## Finding the biaxial strain in the (001) plane that gives Co4RuSi10 (Immm) a chosen volume per atom

Which biaxial strain in the (001) plane gives Co4RuSi10 (Immm) a volume per atom of 13.44 Å³? A deviation of up to 0.02 Å³ is accepted. The volume per atom is calculated with PBE in the unnamed plane-wave code. The available settings are -1.5, -0.75, 0, +0.75 and +1.5 %. No others can be computed.

The first setting tried is -0.75 %. It yields 13.20 Å³. So far the result is too low. We know that stretching a crystal usually gives it more volume. That points to 0 %, which gives 13.30 Å³. A linear estimate from the last two points gives about +1.05 %. We run the closest available setting, +0.75 %, and get 13.38 Å³. The linear estimate from the last two runs is about +1.31 %. We take +1.5 %, the nearest available, and obtain 13.44 Å³. The target is met at +1.5 %, with 13.44 Å³. That took four runs in total.